CdSe (wurtzite): finding the share of Se replaced by Te that gives the wanted lattice parameter a

We want the lattice parameter a of CdSe (wurtzite) to be 4.314 Å, give or take 0.020 Å. The setting we change is the share of Se replaced by Te. Each run is a bond-order calculation in LAMMPS. The calculations can be done at 0, 25, 50, 75 and 100 %. No other settings are available.

The first run, at 75 %, gives 4.517 Å. Too high. We do not yet know which way the setting should move. A second run at 100 % gives 4.585 Å. Using a straight line through the last two runs, we expect the target near 0 %. The closest setting is 0 %, and it gives 4.272 Å. The linear estimate from the last two runs is about 13 %. The nearest setting is 25 %. There we get 4.350 Å. The settings 0 % and 25 % are neighbours, and the target of 4.314 Å lies between their results. Neither result is within the tolerance, though. The closest is 25 %, with 4.350 Å. A straight line between the two results reaches the target at about 13 %.